At what strain along [100] under uniaxial stress does the volume per atom of BiO2 (C2/c) reach 14.84 Å³ within 0.01 Å³? Runs with PET-OMat-S in UPET 0.3.1 settle this. Calculations are available only at -2.4, -1.6, -0.8 and 0 %, so the answer must be chosen from these settings.

A first calculation at 0 % yields 14.90 Å³. It is known that stretching a crystal usually gives it more volume. The present value is too high, so the search moves to -0.8 % and obtains 14.84 Å³. The target of 14.84 Å³ is thereby reached within the tolerance, after two runs in total.